Calculations (PBEsol, VASP) are used to find at which share of Hf replaced by Zr the lattice parameter a of Hf4Nb2C3N3 (Pm) equals 5.5819 Å, to within 0.0020 Å. Only the settings 0, 25, 50, 75 and 100 % are available for calculation.

The first run is made at 25 %. Result: 5.5507 Å.

Below target. To learn the direction, 50 % is tried next: 5.5645 Å.

A straight line through the last two runs reaches the target at about 82 %. The nearest available setting, 75 %, gives 5.5696 Å.

Further in the same direction, at 100 %, a value of 5.5811 Å is found.

The result lies within the tolerance of the target, so the search was ended after four runs.